Which of these 10 crystals that contain hafnium has an effective electron mass of 1.17 mₑ, within 0.03 mₑ? To find out, we calculate the effective electron mass candidate by candidate, with PBEsol in VASP 6.6.1. Before starting, it helps to recall the band gap of the candidates, known from earlier calculations:

\begin{tabular}{lr}
\hline
candidate & band gap (eV) \\
\hline
SrHfAl2O6 (I-42m) & 3.213 \\
Hf2CN4 (P-3m1) & 2.462 \\
KLaHfTiO6 (Pmm2) & 2.238 \\
HfTiSn2O8 (P-1) & 2.030 \\
Y4HfTi3O14 (R-3m) & 2.956 \\
SrLiHfBiO6 (F-43m) & 1.749 \\
KHf2BiO6 (P4/mmm) & 2.166 \\
Hf3SnO8 (Pmm2) & 2.750 \\
Sr3Hf2TiO9 (P-3m1) & 2.702 \\
Zr2HfSnO8 (Amm2) & 2.867 \\
\hline
\end{tabular}

Earlier results for crystals that contain hafnium show that those with a larger band gap mostly have a larger effective electron mass. We use this to guide the choice of candidates.

1. The first candidate is Y4HfTi3O14, and its effective electron mass comes out as 1.10 mₑ.
2. This is too low, so we turn to a crystal with a larger band gap: SrHfAl2O6, whose band gap is 3.213 eV. It gives 1.16 mₑ.

At 1.16 mₑ, SrHfAl2O6 is close enough to 1.17 mₑ, and the search is complete after two runs.